### Data for AlGa2InSb4 (Pmm2): lattice parameter c against pressure

Calculations with r2SCAN in VASP were used to determine the pressure at which the lattice parameter c of AlGa2InSb4 (Pmm2) reaches 12.22 Å, within 0.02 Å. No settings other than 0, 2, 4 and 6 GPa were considered in the calculations.

First, a run at 6 GPa is performed, giving 12.12 Å. The next run used 2 GPa, which gave 12.36 Å. This setting was chosen on the side indicated by physics, since pressure usually shortens the lattice parameters and the preceding value was too low. The target is estimated at about 4.3 GPa by a straight line through the two latest runs. The nearest setting that can be used is 4 GPa, and it gives 12.23 Å. This value lies within the tolerance, so the search was concluded after three runs.